This entry searches for the biaxial strain in the (001) plane at which CsRbICl (P4mm) has a density of 3.496 g/cm³, within 0.003 g/cm³. All runs use PBEsol in Quantum ESPRESSO. Runs are available only at -3.6, -2.4, -1.2 and 0 %.

Starting at 0 % gives 3.398 g/cm³.

So far the value is too low. The search moves to −2.4 % because stretching a crystal usually lowers its density. Result: 3.488 g/cm³.

That step was too small. The next run goes further, to −3.6 %. It gives 3.495 g/cm³.

That is close enough to 3.496 g/cm³. Search done after three runs.